### Crystals of space group Cm that contain phosphorus screened by band gap

Calculations with PBE+D3 in CP2K 2026.2 were made for one candidate after another, to find among 10 crystals of space group Cm that contain phosphorus one with a band gap of 1.484 eV within 0.060 eV. The following table gives the mean nearest-neighbour distance of the candidates, as found in earlier calculations.

```
candidate	mean nearest-neighbour distance (Å)
Ga6Sb5P	2.5798
Al3AsP2	2.3872
Al4As3P	2.4197
AlGa6InAs6P2	2.4419
GaIn4Sb3P2	2.5910
AlGa3AsP3	2.3793
Al2InAs2P	2.4436
Ga4SbAs2P	2.4472
Al3InSb2AsP	2.5068
GaIn4Sb3AsP	2.6234
```

Since earlier results for crystals of space group Cm that contain phosphorus had mostly paired a larger mean nearest-neighbour distance with a smaller band gap, this relation was used to pick the next candidate.

The first candidate, GaIn4Sb3P2, gave a band gap of 0.000 eV.

The value lay below the target. Al3AsP2, with a smaller mean nearest-neighbour distance of 2.3872 Å, was calculated next and gave 1.465 eV.

This was the crystal that had been looked for, and the search ended.